Formation energy among crystals that contain aluminium

The target is a formation energy of -0.8426 eV/atom, within 0.0500 eV/atom. The candidates are 11 crystals that contain aluminium. They are calculated one after the other with PBEsol in VASP. We start from earlier calculations of the volume per atom. The table gives it for every candidate.

| candidate | volume per atom (Å³) |
|---|---|
| Al4Sb3As (P-4m2) | 27.640 |
| YAl (CsCl type) | 22.645 |
| AlCdS2F (P4/mmm) | 16.077 |
| Al2Co2Cu (P3m1) | 12.845 |
| Al5InSb2As4 (C222) | 25.781 |
| Al4Ag3 (Amm2) | 16.647 |
| ScAlN2 (P-4m2) | 12.305 |
| Al8Sb3As4N (P3m1) | 23.485 |
| Al3Sb2N (I-4m2) | 20.880 |
| Al2GaInN4 (P3m1) | 11.885 |
| Zr4Al2CN (P-31m) | 16.531 |

The choice is guided by earlier results. For crystals that contain aluminium, a larger volume per atom mostly means a higher formation energy.

For the first candidate, YAl, the formation energy is -0.4367 eV/atom. Above target. We move to a smaller volume per atom and calculate Al4Ag3, at 16.647 Å³. This gives -0.0117 eV/atom. Contrary to the rule of thumb, Al4Ag3 moved the result away from the target. The volume per atom does not account for everything. More candidates follow. Since the result is too high, the next choice is Al2GaInN4, with a smaller volume per atom of 11.885 Å³. The calculation gives -0.8433 eV/atom. The result matches the target within the tolerance. The search ends with this crystal after three runs.